The aim is to find which of 11 crystals of four elements has an elastic constant C11 of 60 GPa, within 10 GPa. The elastic constant C11 is calculated with MACE-MPA-0 in MACE, one candidate at a time. The table below lists the volume per atom of each candidate, taken from earlier calculations.

| candidate | structure | volume per atom (Å³) |
|---|---|---|
| Si3Ge2Sn2C3 | P3m1 | 17.141 |
| Ta2V2WC5 | R-3m | 10.181 |
| PrMn2Ge2C | P4/mmm | 14.993 |
| Mg2ZnCuO4 | P4/mmm | 9.775 |
| Cr3Ga2Fe3C2 | P-4m2 | 11.204 |
| HfAl2SnO6 | R3 | 11.103 |
| CdSnPb2Se4 | R3m | 27.813 |
| ZrNbGe2O8 | I-4m2 | 11.864 |
| CuGeSbSe | R3m | 25.287 |
| LiGaAsI | R3m | 27.626 |
| GaIn3Cd2O8 | R-3m | 13.789 |

For crystals of four elements, earlier results show a general trend: where the volume per atom is larger, the elastic constant C11 is mostly lower. This trend guides the choice.

The search begins with Si3Ge2Sn2C3, and the calculation gives 151 GPa. Because the last result is too high, the search moves to a crystal with a larger volume per atom, namely CuGeSbSe (25.287 Å³). The result is 80 GPa. From the last two results, a linear estimate puts the target at a volume per atom of about 27.582 Å³. The best match among the remaining candidates is LiGaAsI, with 27.626 Å³. It gives 65 GPa. This crystal meets the target of 60 GPa within the tolerance, and the search ends after three runs.